Task: among 10 crystals of space group I-4, find one with a c-axis lattice thermal conductivity at 300 K of 47 W/(m K), within 3 W/(m K). Method: PET-OMAD-S. Program: UPET. One candidate per run.

The candidates, with their known mean atomic mass:

| candidate | mean atomic mass (u) |
|---|---|
| LiSiBO4 | 15.7 |
| BPO4 | 17.6 |
| BAsO4 | 25.0 |
| MgGa2GeN4 | 36.6 |
| ZnCu2PbS4 | 66.0 |
| ZnCu2GeTe4 | 96.9 |
| BNO4 | 14.8 |
| ZnAg2GeTe4 | 108.0 |
| Al2GaInN4 | 36.8 |
| Si9Ge | 32.5 |

For crystals of space group I-4, earlier results link mean atomic mass and c-axis lattice thermal conductivity at 300 K. A higher mean atomic mass mostly comes with a lower c-axis lattice thermal conductivity at 300 K. The choice below follows this. Run 1 is for ZnCu2GeTe4. It gives 8 W/(m K). The result is too low. Next is a crystal with a lower mean atomic mass: Al2GaInN4, with 36.8 u. It gives 46 W/(m K). It meets the target of 47 W/(m K) within the tolerance. The search stops after two runs.